Using CP2K with PBE, a series of runs is made to locate the biaxial strain in the (11-20) plane at which the density of CdZnS2 (P3m1) matches 4.44 g/cm³ to within 0.01 g/cm³. It should be borne in mind that the workflow permits runs at -3, -2, -1 and 0 % alone.

At 0 %, the starting point, the result is 4.31 g/cm³.

The value so far is too low. Since stretching a crystal usually lowers its density, the next setting lies on the side this indicates, and -1 % gives 4.36 g/cm³.

Fitting a straight line to the last two results puts the target at roughly -2.6 %. The closest setting that can be used is -3 %, and it gives 4.44 g/cm³.

The search therefore stops at -3 %, where the value of 4.44 g/cm³ meets the target of 4.44 g/cm³. In all, three runs were needed.